Search for a target formation energy among crystals that contain zinc

Aim: find which of 9 crystals that contain zinc reaches a formation energy of -0.91 eV/atom, give or take 0.03 eV/atom. Method PBE, program VASP, one crystal at a time.

Table of mean nearest-neighbour distance for the candidates, taken from earlier calculations:

```
candidate   structure  mean nearest-neighbour distance (Å)
Zn4TeSe2S         I-4                               2.4485
Mg2Zn            C2/c                               2.9185
Zn3Cd2SeS4        R3m                               2.4320
ZnCd2NiSe4         Pm                               2.4825
ZnSb             Pbca                               2.6862
Zn3GaPt3Sn       Amm2                               2.6471
ZnHgSe2           R3m                               2.5441
Zn4Te2SeS         R3m                               2.5006
ZnCdNi4O8       I-4m2                               1.9643
```

My choice follows earlier results for crystals that contain zinc, in which a larger mean nearest-neighbour distance mostly came with a higher formation energy.

First candidate: Zn4Te2SeS. Its formation energy comes out as -0.56 eV/atom.

Above target, so I go to ZnCdNi4O8, with a smaller mean nearest-neighbour distance of 1.9643 Å, and get -0.91 eV/atom.

This crystal meets the target of -0.91 eV/atom, and the search is over.